At which biaxial strain in the (001) plane does the minimum direct gap of YSc2In3N6 (Cm) come to 1.52 eV, within 0.01 eV? This is determined below with PBE in the unnamed code. The settings considered here are restricted to -2.4, -1.2, 0, +1.2 and +2.4 %.

The first run, at −2.4 %, yields 1.56 eV. The first calculation used the setting at one end of the range and gave a value above the target. The search was accordingly restricted to the remaining side, where −1.2 % yielded 1.55 eV. A straight line through the last two runs reaches the target at about +2.4 %. The nearest available setting, +2.4 %, gives 1.29 eV. Since the target is bracketed by the runs at −1.2 % and +2.4 %, an intermediate setting, +1.2 %, is chosen. It yields 1.41 eV. From a straight line through the two most recent results, the target is expected at about +0.1 %. The run is made at 0 %, the nearest available setting, and gives 1.52 eV. The result is therefore sufficiently close to the target of 1.52 eV, and no further runs were needed.